Screening crystals that contain aluminium by band gap

The aim was to find which of 14 crystals that contain aluminium had a band gap of 4.511 eV, within 0.200 eV. The band gap was calculated for one candidate at a time with PBE in ABINIT 10.8.3. For reference, the candidates' mean nearest-neighbour distances from earlier calculations were as follows.

```
candidate    structure  mean nearest-neighbour distance (Å)
AlIn3As4         P-43m                                 2.57
Al2AsP            P3m1                                 2.41
Al3Ga2InAs6       P31m                                 2.50
AlBP2             P3m1                                 2.09
Al3SbAs2          P3m1                                 2.51
TaAl             P-3m1                                 2.83
AlIn3As4          Pmm2                                 2.58
Sc3AlO6             R3                                 1.99
AlGa2SbP2         P3m1                                 2.43
LuAl5           P6/mmm                                 2.78
AlGaPN          Pmc2_1                                 2.07
AlGaAsN          P-6m2                                 2.23
YAlO3             R-3c                                 1.97
Al5GaP6           P3m1                                 2.38
```

The choice of candidates followed a trend seen in earlier results for crystals that contain aluminium: where the mean nearest-neighbour distance was larger, the band gap was mostly smaller. For AlGa2SbP2, the first candidate, the result was 0.000 eV. Too low. A smaller mean nearest-neighbour distance was sought, and YAlO3, at 1.97 Å, gave 5.066 eV. A straight line through the last two results put the target at a mean nearest-neighbour distance of about 2.02 Å. Of the remaining candidates, Sc3AlO6 came nearest (1.99 Å) and gave 4.393 eV. With this result inside the tolerance, the crystal was identified and no further candidates were examined. The search used three runs.